Setting the volume per atom of BaNbO3 (cubic perovskite) by means of the strain along [110] under uniaxial stress

To find the strain along [110] under uniaxial stress that gives BaNbO3 (cubic perovskite) a volume per atom of 13.954 Å³ within 0.007 Å³, I ran a series of PBE calculations with the unnamed plane-wave code. I could run the calculations only at the following settings: -0.75, 0, +0.75 and +1.5 %.

At 0 %, the first calculation yielded 13.997 Å³.

It is known that stretching a crystal usually gives it more volume. Because the current value was too high, this pointed to -0.75 % as the next setting, and the run there gave 13.952 Å³.

This falls within the tolerance, and the search was complete.